# A search among point defects in crystals that contain cadmium for a crystal with a given change in volume per atom

We look for a crystal among 12 point defects in crystals that contain cadmium whose change in volume per atom is 1.684 %, to within 0.100 %. Each candidate is calculated separately with PET-OMat-S, using UPET 0.3.1.

We begin from values obtained in earlier calculations. The distance to the site's neighbours of each candidate is shown below.

| candidate | crystal structure | defect | mean distance to neighbours (Å) |
|---|---|---|---|
| Cd3As2 | P4_2/nmc | Te-doped, cell of 40 atoms | 2.92 |
| ZrCdSeC | P3m1 | Ti-doped, cell of 36 atoms | 1.82 |
| Mg3CdO4 | Amm2 | In-doped, cell of 32 atoms | 2.10 |
| Cd4Se3S | P-43m | Br-doped, cell of 32 atoms | 2.96 |
| MgCd3Te4 | R3m | Ga-doped, cell of 32 atoms | 2.75 |
| Mg3Cd3Te5Se | P3m1 | Ga-doped, cell of 36 atoms | 2.76 |
| ZnCdSi2As4 | I-4 | Au-doped, cell of 64 atoms | 2.55 |
| Mg2ZnCd3Te6 | C222 | Ga-doped, cell of 24 atoms | 2.77 |
| CdSiP2 | I-42d | Zn-doped, cell of 32 atoms | 2.36 |
| Mn3CdSe4 | P3m1 | 25% Bi, +2.4% biaxial strain in the (0001) plane | 2.82 |
| Cd5Te4S | R3m | In-doped, cell of 30 atoms | 2.86 |
| TiZnCdSe4 | I-4 | Sb-doped, −3% biaxial strain in the (001) plane, cell of 35 atoms | 2.76 |

Previous results for point defects in crystals that contain cadmium suggest a rule we can use here: a larger distance to the site's neighbours mostly comes with a larger change in volume per atom. We pick candidates accordingly.

The first candidate is In-doped Cd5Te4S. Its change in volume per atom comes out as 0.636 %.

We are below the target and go to a larger distance to the site's neighbours: the calculation for Br-doped Cd4Se3S, with a distance to the site's neighbours of 2.96 Å, yields 2.157 %.

Linear estimate from the last two points: a distance to the site's neighbours of about 2.93 Å. The closest remaining candidate is Te-doped Cd3As2, at 2.92 Å, and it yields 1.643 %.

The search is complete: this is the crystal we were after, found after three runs.